Lattice parameter b of GaIn3N4 (Pm) as a function of share of In replaced by Al

The task is to find the share of In replaced by Al at which GaIn3N4 (Pm) has a lattice parameter b of 3.344 Å, within 0.020 Å. The runs use PBEsol in VASP. The calculations can be done at 0, 33.3, 50, 83.3 and 100 % and at no other setting.

A first calculation at 100 % yields 3.130 Å. The first run used a setting at one end of the range. Its result was too low. Only settings on one side remain. The next run uses 50 % and gives 3.281 Å.

Draw a straight line through the last two results. It meets the target at roughly 29 %. Next run: 33.3 %, giving 3.338 Å. The target was 3.344 Å. This result is within the tolerance, so the search ends.